Sought: a crystal, out of 8 crystals of space group I4/mcm that contain oxygen, whose minimum direct gap is within 0.2 eV of 6.0 eV. Method: HSE06@PBE. Program: GPAW. One candidate per run. The crystal structures were relaxed beforehand with r2SCAN. For all candidates the mean atomic mass is available in advance, as listed below.

| candidate | mean atomic mass (u) |
|---|---|
| K3SeO4F | 31.03 |
| SrPbO3 | 68.56 |
| CaPbO3 | 59.05 |
| Tl3SeO4F | 86.12 |
| SrZrO3 | 45.37 |
| Na3SeO4F | 25.66 |
| SrHfO3 | 62.82 |
| SrSnO3 | 50.87 |

The selection uses a trend seen in earlier results for crystals of space group I4/mcm that contain oxygen: a higher mean atomic mass mostly comes with a smaller minimum direct gap.

The search begins with SrPbO3, for which the calculated minimum direct gap is 0.7 eV.

The value is below the target. The next candidate, Na3SeO4F, has a lower mean atomic mass (25.66 u) and gives 5.8 eV.

This crystal satisfies the tolerance for the target value 6.0 eV, which ends the search after two runs.